The task: find the strain along the line at right angles to a shortest lattice vector under uniaxial stress at which HfSe2 (single layer) has a minimum direct gap of 1.28 eV, to within 0.01 eV. We compute with LDA in Quantum ESPRESSO. Only 0, +0.8, +1.6 and +2.4 % are available as settings for the runs.

We begin with 0 %. The result is 1.39 eV.

The run at the extreme setting returns a value above the target. This leaves settings on one side only, and the next candidate there is +1.6 %. It yields 1.27 eV. That is close enough to the target 1.28 eV, and the search ends. It takes two runs in total.